Searching among crystals that contain nitrogen for a wanted effective hole mass

Using r2SCAN in VASP, we calculate the effective hole mass of one candidate at a time, looking among 13 crystals that contain nitrogen for one that gives 0.44 mₑ within 0.02 mₑ. From earlier calculations, we already know the minimum direct gap of each candidate. They are listed here.

| candidate | minimum direct gap (eV) |
|---|---|
| InB2PN2 (P3m1) | 0.56 |
| AlGa2As2N (I-4m2) | 0.37 |
| Al4PN3 (Pm) | 1.06 |
| Ga3SbN4 (Cm) | 1.47 |
| YSc4InN6 (Cm) | 0.97 |
| ScAl2Ga2InN6 (Cm) | 2.57 |
| Y6ScGaN8 (R-3m) | 1.26 |
| GaAl3N4 (Cc) | 3.86 |
| AlIn3N4 (C2/m) | 1.69 |
| ScAlN2 (P4/mmm) | 1.14 |
| Y2ScInN4 (P2/m) | 1.21 |
| Ca2HgC3N6 (C2/m) | 2.14 |
| Sc2AlIn2N5 (R-3m) | 2.34 |

Earlier results for crystals that contain nitrogen show that those with a larger minimum direct gap mostly have a larger effective hole mass. We can use this to guide our choice. First up is Sc2AlIn2N5, for which we obtain 0.65 mₑ. We are above the target, so we go to AlIn3N4, whose minimum direct gap of 1.69 eV is smaller. This gives 0.84 mₑ. The rule of thumb did not hold for AlIn3N4, whose result moved away from the target. Other things besides the minimum direct gap play a role, so the search goes on. To bring the value down toward the target, we try InB2PN2, with a smaller minimum direct gap of 0.56 eV. The result is 0.32 mₑ. If the minimum direct gap and the result were linked by a straight line, the target would sit at about 0.82 eV. We choose YSc4InN6, whose minimum direct gap of 0.97 eV is closest, and get 0.43 mₑ. This is within the tolerance of the target, so this crystal is the one we were looking for.